For SiS2 (Ibam), I searched for the pressure that sets its band gap to 2.72 eV, within 0.09 eV, using r2SCAN in the unnamed plane-wave code. I could only run the calculations at 0, 1.8, 4.2, 9, 18, 30, 45 and 60 GPa, so the answer has to come from those settings.

My first run, at 0 GPa, gives 3.30 eV. At the edge of the available range, the first setting gives a value above the target. The search is thus restricted to one side. Setting 18 GPa is tried next and yields 2.02 eV. By a straight line through the last two points, the target should lie around 8.2 GPa. At 9 GPa, the nearest setting, the result is 2.54 eV. Fitting a straight line to the last two runs points to about 5.9 GPa. The nearest setting, 4.2 GPa, gives 2.78 eV. That is close enough to the target of 2.72 eV, so the search ends after four runs.